## Searching crystals that contain lead for a chosen minimum direct gap

So here's the problem: of 11 crystals that contain lead, which one has a minimum direct gap of 0.9 eV, to within 0.1 eV? We'll compute the minimum direct gap one candidate at a time, with PW91 in FLEUR MaX-R8.1. The structures weren't relaxed again. They had been relaxed with PBEsol before.

For each candidate the mean atomic mass is already available, as listed below.

| candidate | structure | mean atomic mass (u) |
|---|---|---|
| BaZr2PbO6 | Pmm2 | 62.30 |
| MgPbSe2 | R-3m | 97.36 |
| Pb5Se2S3 | R-3m | 129.01 |
| PbTiO3 | cubic perovskite | 60.61 |
| Ba3ZrPb2O9 | P-3m1 | 70.77 |
| HfTiPb2O6 | Fm-3m | 73.68 |
| TaPbSbO6 | F-43m | 67.32 |
| Pb2TeSe | R-3m | 155.24 |
| HfSnPb2O6 | P4/mmm | 80.76 |
| ZrTiPb2O6 | I4/m | 64.95 |
| HgPbS2 | P3m1 | 117.98 |

We can lean on what is known for crystals that contain lead. There, those with a higher mean atomic mass have mostly shown a smaller minimum direct gap, and this guides the choice.

First we calculate HfTiPb2O6. The result is 2.6 eV.

The result is above the target, so we pick a crystal with a higher mean atomic mass, namely HgPbS2 at 117.98 u, and get 0.9 eV.

That meets the target of 0.9 eV within the tolerance, so this crystal is the answer. The search took two runs.